We want a crystal with a Young's modulus of 57.9 GPa, give or take 5.0 GPa, from a set of 13 crystals of three elements. Each candidate gets its own SevenNet-l3i5 calculation in SevenNet. For reference, the table below gives the mean nearest-neighbour distance of the candidates, taken from earlier calculations.

<table>
<tr><th>candidate</th><th>structure</th><th>mean nearest-neighbour distance (Å)</th></tr>
<tr><td>KTlBr2</td><td>P-3m1</td><td>3.379</td></tr>
<tr><td>B4P3N</td><td>P-43m</td><td>1.766</td></tr>
<tr><td>Al2NiRu</td><td>P4/mmm</td><td>2.565</td></tr>
<tr><td>BaZn4Si3</td><td>P4/mmm</td><td>2.659</td></tr>
<tr><td>Ti2SO3</td><td>Amm2</td><td>2.008</td></tr>
<tr><td>GaBiO3</td><td>P6_3/mmc</td><td>2.038</td></tr>
<tr><td>ZrCo2Si6</td><td>Immm</td><td>2.388</td></tr>
<tr><td>Nb5Ga2W</td><td>P-4m2</td><td>2.643</td></tr>
<tr><td>TaNb3O8</td><td>P2/m</td><td>1.991</td></tr>
<tr><td>Cr2Mo2C3</td><td>C2/m</td><td>1.996</td></tr>
<tr><td>Na2CrO2</td><td>Immm</td><td>2.155</td></tr>
<tr><td>Ti2N2O</td><td>I4/mmm</td><td>1.903</td></tr>
<tr><td>PdIrGe</td><td>P-62m</td><td>2.531</td></tr>
</table>

Earlier results for crystals of three elements show that those with a larger mean nearest-neighbour distance mostly have a lower Young's modulus. We use this to choose the next candidate.

Candidate one is Cr2Mo2C3, which gives 171.6 GPa. The result is too high. We move to Nb5Ga2W, whose mean nearest-neighbour distance is larger at 2.643 Å, and get 173.8 GPa. This time the mean nearest-neighbour distance misled, and the result for Nb5Ga2W moved away from the target. The search goes on. Since the result is too high, we turn to KTlBr2, which has a larger mean nearest-neighbour distance (3.379 Å). It gives 16.8 GPa. The value falls short, so we pick BaZn4Si3, with a smaller mean nearest-neighbour distance of 2.659 Å. Its result is 58.5 GPa. This is the one. No further candidates are needed.